## Adjusting pressure to reach a set mean nearest-neighbour distance for Sr2TiSnO6 (Pmm2)

Calculations with r2SCAN+D3(BJ)-ATM in the unnamed code serve to determine the pressure at which Sr2TiSnO6 (Pmm2) reaches a mean nearest-neighbour distance of 2.094 Å, within 0.001 Å. Calculations can be carried out only at the following settings: 0, 2.5, 5 and 7.5 GPa.

At 0 GPa, the first run gives 2.097 Å. It is known that pressure usually brings the atoms closer together. With the current value too high, the search moves to 2.5 GPa, and the run returns 2.094 Å. This meets the target of 2.094 Å within the tolerance, and no further runs are needed after two runs.